Using PBEsol in GPAW, I looked for the biaxial strain in the (001) plane at which the volume per atom of Si3Ge4Sn (P-43m) equals 23.524 Å³ to within 0.050 Å³. I could only run the calculations at -2, -1, 0, +1 and +2 %, so the answer has to come from those settings.

I began with 0 %, which gives 23.003 Å³.
So far the value was too low. It is well established that stretching a crystal usually gives it more volume, so the next setting to try was +2 %, and it gave 23.525 Å³.
That result lies within the tolerance, so two runs were all it took.